Calculations in UPET with PET-MAD-S 1.6 give the shear modulus of one candidate at a time. The search covers 12 crystals of space group Cmm2. The target is 50 GPa, within 5 GPa.

Earlier calculations give the mean nearest-neighbour distance of each candidate. The table lists them.

```
candidate     mean nearest-neighbour distance (Å)
WSiGe2O8                                     1.84
GaIn3Sb2P2                                   2.55
ZnCd3Te2S2                                   2.53
Ta2Si2Ge3C                                   2.24
MgZn2CdSe2S2                                 2.42
Si3Ge2PbC2                                   2.11
ZnCd3Te2Se2                                  2.61
AlGa3P2N2                                    2.07
ZrSiGe2O8                                    1.85
NaYCu5Ir5                                    2.54
TaCu3As2I2                                   2.46
Si21GeSn2                                    2.37
```

We can use a trend here. Earlier results for crystals of space group Cmm2 show that the shear modulus is mostly lower where the mean nearest-neighbour distance is larger. This points to the next candidate.

The search begins with WSiGe2O8. It gives 135 GPa. That is too high. So a crystal with a larger mean nearest-neighbour distance comes next: Si21GeSn2, whose mean nearest-neighbour distance is 2.37 Å. It gives 39 GPa. Draw a straight line through the last two results. It reaches the target near a mean nearest-neighbour distance of 2.31 Å. The closest remaining candidate is Ta2Si2Ge3C (2.24 Å), which gives 15 GPa. This goes against the rule of thumb. Ta2Si2Ge3C moved the result away from the target. Other factors matter besides mean nearest-neighbour distance. The search continues. Since the result is too low, AlGa3P2N2 is chosen next for its smaller mean nearest-neighbour distance of 2.07 Å. Its calculated value is 68 GPa. Linear estimate: mean nearest-neighbour distance near 2.13 Å. Of the remaining crystals, Si3Ge2PbC2 is closest (2.11 Å). The calculation gives 49 GPa. This is within the tolerance. It is the crystal we were looking for.